Finding the biaxial strain in the (0001) plane that gives W2SeS3 (P-3m1) a chosen mean nearest-neighbour distance

At which biaxial strain in the (0001) plane does the mean nearest-neighbour distance of W2SeS3 (P-3m1) reach 2.4291 Å, within 0.0010 Å? PBE+D3(BJ) calculations in the unnamed plane-wave code answer this. Runs are possible at -1.2, 0, +1.2 and +2.4 %, and at no other setting.

We start at +2.4 % and obtain 2.4459 Å. We know that stretching a crystal usually moves its atoms apart. With the current value too high, this points to +1.2 %, which yields 2.4375 Å. The last two runs, joined by a straight line, reach the target near 0.0 %. The run at 0 %, the nearest setting, returns 2.4297 Å. This matches the target 2.4291 Å within the tolerance, so no further run is needed. The search uses three runs.